Target: a mean nearest-neighbour distance of 2.6525 Å for HfPtSi (half-Heusler), within 0.0004 Å. Setting varied: strain along [001] under uniaxial stress. Method: PBE in GPAW 26.7.0. The data set covers 0, +1, +2 and +3 % and no other settings.

Run 1 is at 0 %. The result is 2.6445 Å. So far the result is too low. We know that stretching a crystal usually moves its atoms apart. This points to +2 %, which gives 2.6496 Å.

A straight line through the last two runs reaches the target at about +3.1 %. The nearest available setting is +3 %. It gives 2.6526 Å. This is close enough to 2.6525 Å. The search is complete.